## Matching a target maximum zone-centre phonon frequency without LO shift within a set of crystals that contain indium

This search asks which of 11 crystals that contain indium reaches a maximum zone-centre phonon frequency without LO shift of 355.3 cm⁻¹, with a tolerance of 20.0 cm⁻¹. The calculations use PET-OMAD-S in UPET and treat the candidates one by one. Before calculating anything, we collect the known mean atomic mass of every candidate in a table.

```
candidate,mean atomic mass (u)
In6SbP5 (Cm),80
Al2InAs2N (I-4m2),55
AlIn3Sb2As2 (C2),96
Al2In2SbAs3 (R3m),79
YScInN3 (I4mm),48
AgInTe2 (R3m),119
AlGa2In3N6 (P3m1),50
In3Sb3As2P4 (Cm),82
AlIn3Sb2P2 (Amm2),85
GaInB2N4 (I-4),33
YInSb2N4 (Pmm2),63
```

Earlier work on crystals that contain indium shows a trend that helps here, since a higher mean atomic mass tends to come with a lower maximum zone-centre phonon frequency without LO shift. Following this trend, we can pick the next candidate more sensibly. The first candidate is GaInB2N4, and the calculation gives a maximum zone-centre phonon frequency without LO shift of 845.0 cm⁻¹. The result is too high. Following our rule, we turn to AlIn3Sb2P2, which has a higher mean atomic mass of 85 u, and obtain 357.1 cm⁻¹. This crystal therefore meets the target of 355.3 cm⁻¹ within the tolerance, and the search stops after two runs.